At which strain along [001] under uniaxial stress does TiO2 (P4_2/mnm) have a volume per atom of 10.399 Å³, within 0.004 Å³? Calculations with PBE+D3(BJ)-ATM in the unnamed plane-wave code provide the answer. The calculations can only be run at the following settings: -2.4, -1.6, -0.8 and 0 %.

At -0.8 %, the starting point, the result is 10.455 Å³. As stretching a crystal usually gives it more volume, and the present value is too high, the search moves towards -1.6 %. With this setting we obtain 10.427 Å³.

From a straight line through the two latest points, the target should lie near -2.40 %. The closest setting available, -2.4 %, yields 10.398 Å³. This result is close enough to the target of 10.399 Å³, and the search stops after three runs.